**Finding the biaxial strain in its plane that gives BiSbTe2Se (single layer) the wanted film height**

The task is to find out at which biaxial strain in its plane the film height of BiSbTe2Se (single layer) equals 7.09 Å, within 0.01 Å, using calculations with PBE in VASP. We can only run the calculations at the following settings: -1, 0, +1 and +2 %. Values in between are not available.

The first run, at 0 %, gives 7.21 Å. Since the value is too high and we do not yet know which way to go, we add a run at +1 %, which gives 7.14 Å. With a straight line through the two latest results, we expect the target near +1.7 %. The nearest setting we have is +2 %, and there we get 7.08 Å. This result is within the tolerance, and we are done after three runs.